Using VASP 6.6.1 with PBE, candidates from 12 crystals of space group P4mm are calculated one by one until one has a volume per atom of 22.7 Å³ within 1.0 Å³.

Listed below: the known mean atomic mass of all candidates.

```
candidate	mean atomic mass (u)
Sr3Zn2H	66
Mg3SeO	34
Ga3InSe2	80
B3F2	14
HfW2Te2	160
Ni2Si	48
CsI	130
ZrAl3B3N	27
HgGeSe3	102
AlB2P3	24
ScInS3	51
Li3YPdIr3	99
```

Earlier results for crystals of space group P4mm show that those with a higher mean atomic mass mostly have a larger volume per atom. This guides the choice. The first candidate is Sr3Zn2H, and its volume per atom comes out as 36.7 Å³. Since the result exceeds the target, AlB2P3 follows, with a lower mean atomic mass of 24 u, and yields 14.7 Å³. From the last two results, a straight line points to a mean atomic mass near 39 u. Running Mg3SeO, at 34 u, gives 22.2 Å³. That matches the target of 22.7 Å³, so this is the crystal the search was looking for. Total: three runs.